We next determine the share of Ge replaced by Si that gives Ge5Sn3 (Cm) a lattice parameter b of 4.1567 Å, within 0.0070 Å, through a series of r2SCAN calculations in VASP. Runs are available at 0, 40, 60, 80 and 100 % and at no other settings.

A first run at 80 % returns 4.1179 Å. The result is below the target, but from one run the direction to take is unclear. A run at 40 % gives 4.1770 Å. From a straight line through the last pair of results, the target should be reached near 54 %. The nearest setting available to us is 60 %, and it yields 4.1546 Å. This is within the tolerance of the target value, so the search ends here after three runs.